### Searching among crystals of three elements for a crystal with a chosen mean nearest-neighbour distance

This search looks among 14 crystals of three elements for a mean nearest-neighbour distance of 1.7367 Å within 0.0600 Å. Each candidate is calculated in turn with PBE in Quantum ESPRESSO.

The mean atomic mass is already known for each candidate and is listed below.

```
candidate         structure  mean atomic mass (u)
TiNbN2               P4/mmm                    42
CdPbI4               P4/mmm                   138
VCrO3                    R3                    30
MnBiO3                 P4mm                    62
HfTi2B6                R-3m                    38
YAlO3              P6_3/mmc                    33
TiSiO4                 Pmma                    23
HfNb5N6                Cmmm                    61
FeBC                 P6_3mc                    26
BaMn4O8                R-3m                    37
Ag2PtO2                R-3m                    89
Cs3Sb2I9              P-3m1                   127
NaNbO3     cubic perovskite                    33
LiAgO                P4/mmm                    44
```

In earlier results for crystals of three elements, mean atomic mass and mean nearest-neighbour distance mostly rise together: a higher mean atomic mass goes with a larger mean nearest-neighbour distance. This guides the choice.

For the first candidate, BaMn4O8, the mean nearest-neighbour distance comes out at 1.9973 Å. Too high. Next is TiSiO4, whose mean atomic mass of 23 u is lower, with a result of 1.6870 Å. Here the result is within the tolerance around the target 1.7367 Å, so this is the crystal sought.